Searching crystals that contain silicon for a chosen static permittivity

Here we have 12 crystals that contain silicon. We want one whose static permittivity is 6.1, give or take 0.4. The runs use PBE+D3(BJ) in VASP, one candidate at a time.

Earlier calculations give the band gap of each candidate. The table below lists them.

```
candidate          band gap (eV)
V2MoSiO10 (P-4)             1.69
MgSiN2 (R3m)                1.59
SiS2 (I-42d)                2.88
SiS2 (Ibam)                 2.63
Si3GeC2O4 (C2)              2.37
SiSe2 (Ibam)                1.48
SiS2 (P2_1/c)               2.92
GeSiC2 (P-6m2)              1.34
SiS2 (CdI2 type)            1.33
SiC (zinc blende)           1.35
SiPCl (Ima2)                1.40
SiSeS (Ima2)                2.00
```

Earlier results hold a useful hint for crystals that contain silicon. Those with a larger band gap tend to have a lower static permittivity. So the band gap guides the search. The first candidate is MgSiN2. Its static permittivity comes out as 9.2. Too high. We need a larger band gap, so we take SiSeS (2.00 eV). It gives 6.1. This is the crystal we want. It took two runs to find it.